This entry searches 10 crystals that contain tantalum for a formation energy of -0.20 eV/atom within 0.04 eV/atom. Each candidate is calculated in turn with PBEsol in the unnamed code. For each candidate, the volume per atom is known from earlier calculations:

```
candidate         volume per atom (Å³)
Ta2CN (Cmc2_1)                  10.934
TaNi (P4/nmm)                   14.072
TaSi4C5 (P3m1)                  11.069
TaNb2CN2 (Amm2)                 10.829
TaNb5N6 (P-62m)                 10.439
TaMo (CsCl type)                16.304
TaNi3 (P6_3/mmc)                11.879
TaPt (P4/nmm)                   16.434
TaMoN2 (P-6m2)                  10.283
TiTa2SiC4 (P3m1)                12.746
```

Within crystals that contain tantalum, earlier data link a larger volume per atom with a higher formation energy in most cases. This guides the choice, and the rule is not applied beyond crystals that contain tantalum.

TaNi comes first and gives -0.26 eV/atom.

Too low: the search moves to a larger volume per atom, choosing TaMo (16.304 Å³). The result is -0.19 eV/atom.

This crystal is the one sought, and the search ends after two runs.